I looked for the share of In replaced by Al at which GaIn3P4 (Pm) has a volume per atom of 20.321 Å³, allowing 0.200 Å³ either way, and used SCAN in VASP for every run. Runs can be done at 0, 33.3, 66.7 and 100 % and at no other setting.

I began with a run at 33.3 % and got 22.733 Å³. The result lies above the target, but one run says nothing about the direction, so I added a run at 0 %. That gave 24.102 Å³.

The last two runs put the target at about 92 % on a straight line. At 100 %, the nearest available setting, I got 20.393 Å³. Since this lies within the tolerance, no further runs were needed. The search took three runs in total.